### Finding the biaxial strain in the (0001) plane that sets the minimum direct gap of ZnTe (wurtzite)

We wish to know the biaxial strain in the (0001) plane at which the minimum direct gap of ZnTe (wurtzite) comes to 1.189 eV, give or take 0.010 eV. Calculations with PBEsol, carried out in VASP, will settle the question. Runs are available at -1.5, 0, +1.5 and +3 % only, so the answer must be sought among these settings.

At −1.5 % the calculation gives 1.277 eV.

The opening run, at an extreme setting, gave too high a value. That leaves settings on a single side. Next is 0 %, with a result of 1.266 eV.

Not far enough yet, although the direction is right. A run further on, at +3 %, returns 1.025 eV.

The straight line through the last pair of points crosses the target at about +1.0 %, so the next run is at +1.5 %, the nearest setting. It yields 1.196 eV.

This is within the tolerance, so the search stops here.